# Finding the biaxial strain in the (001) plane for a set mean nearest-neighbour distance in CdTe (zinc blende)

Runs with PBEsol in VASP determine the biaxial strain in the (001) plane at which CdTe (zinc blende) has a mean nearest-neighbour distance of 2.794 Å, within 0.001 Å. Runs are possible at -3, -2, -1 and 0 % only.

At 0 %, the first calculation gives 2.812 Å.

The value so far is too high. Since stretching a crystal usually moves its atoms apart, the search moves to -1 %, which gives 2.806 Å.

A linear estimate from the last two runs puts the target near -3.0 %. The run at -3 %, the closest setting available, gives 2.794 Å.

This lies within the tolerance, so the search stops here.